In this example we search 11 crystals that contain selenium for one with a density of 6.96 g/cm³, within 0.20 g/cm³. Each candidate's density is calculated in turn with rMS-RPBEl in VASP 6.6.1. We can make use of the mean atomic mass, which is known for every candidate and given in this table.

```
candidate	structure	mean atomic mass (u)
In3AgAs2Se2	P-4m2	95
AlAgSe2	I-42d	73
PdSe2	Pnnm	88
Mg2GeSnSe6	R3	71
Bi2SeO2	I4/mmm	106
AlAgSeS	I2_12_12_1	61
CdPbSe2	P4/mmm	119
Al2Ag2Se3S	C2	67
CdSe	rock salt	96
Mg2HfGeSe6	R3	77
Bi4TeSeO4	Cmmm	111
```

We can use earlier results for crystals that contain selenium here: those with a higher mean atomic mass mostly have a higher density, so this guides the choice. The first candidate is CdPbSe2. Its density comes out as 7.43 g/cm³. Since the value is too high, we look for a lower mean atomic mass. Bi4TeSeO4 has 111 u, and its result is 9.29 g/cm³. With Bi4TeSeO4, we have moved away from the target despite the rule of thumb. The mean atomic mass alone does not decide the result, and we carry on searching. Since the value is too high, we look for a lower mean atomic mass. Mg2HfGeSe6 has 77 u, and its result is 5.34 g/cm³. A linear estimate from the last two results suggests a mean atomic mass of about 91 u. Among those left, PdSe2 is nearest at 88 u. Its result is 7.06 g/cm³. This lies within the tolerance, so we have found our crystal after four runs.